A search through crystals that contain titanium for a specific density

We have 10 crystals that contain titanium and want the one whose density is 7.2 g/cm³, give or take 0.3 g/cm³. Each candidate is calculated separately with PET-OMat-S in UPET.

For each candidate the mean atomic mass is already available:

| candidate | mean atomic mass (u) |
|---|---|
| TiAu (WC type) | 122.42 |
| TiTaAlCo (Pmmm) | 78.68 |
| SrTi2Si2 (P4mm) | 47.90 |
| TiTaWC3 (I4mm) | 74.78 |
| Ti3Al6Ni2W (P2/m) | 50.56 |
| TiVCo2Si2 (P2_1/m) | 45.47 |
| TiMo (R-3m) | 71.91 |
| HfTi2AlN (Cmcm) | 63.04 |
| Ti4Al7Pt (Pmmm) | 47.95 |
| Ba4ZrHfTi2O12 (I4/mmm) | 55.34 |

Looking at earlier results for crystals that contain titanium, the ones with a higher mean atomic mass mostly show a higher density, so the mean atomic mass serves as a guide in the choice.

The calculation for TiVCo2Si2, the first candidate, gives 6.0 g/cm³. We are below the target, so I chose Ba4ZrHfTi2O12, which has a higher mean atomic mass (55.34 u). The calculation gives 6.5 g/cm³. The linear estimate through the last two runs is a mean atomic mass near 69.16 u. The best match left is TiMo, with 71.91 u, giving 7.3 g/cm³. So this crystal is the one, found after three runs.